The question is which of 10 crystals of space group Pm reaches a minimum direct gap of 0.6 eV, to within 0.1 eV. Each candidate is calculated separately with LDA, using GPAW. Before these calculations, the structures had been relaxed with PBE, which is a different method.

For every candidate, the mean atomic mass is already known. It is listed in the table below.

```json
[
  {"candidate": "Zn2Al2GaInO8", "mean atomic mass (u)": 35.5},
  {"candidate": "B4Sb2AsP", "mean atomic mass (u)": 49.1},
  {"candidate": "YAl3O6", "mean atomic mass (u)": 26.6},
  {"candidate": "Zr3Si3N8", "mean atomic mass (u)": 33.6},
  {"candidate": "Al4Te2SeS", "mean atomic mass (u)": 59.3},
  {"candidate": "Al10SbAsP8", "mean atomic mass (u)": 35.7},
  {"candidate": "ScAl3O6", "mean atomic mass (u)": 22.2},
  {"candidate": "Si5Ge3", "mean atomic mass (u)": 44.8},
  {"candidate": "NbBiTe5", "mean atomic mass (u)": 134.3},
  {"candidate": "Al3InAs2P2", "mean atomic mass (u)": 50.9}
]
```

Among crystals of space group Pm, a higher mean atomic mass mostly goes with a smaller minimum direct gap, as earlier results show. We use this to choose among the candidates.

1. Starting with YAl3O6, we obtain 3.5 eV.
2. To lower the result, we choose a higher mean atomic mass. The candidate NbBiTe5 (134.3 u) gives 0.5 eV.

The result lies within the tolerance around the target, which makes this crystal the answer to the search.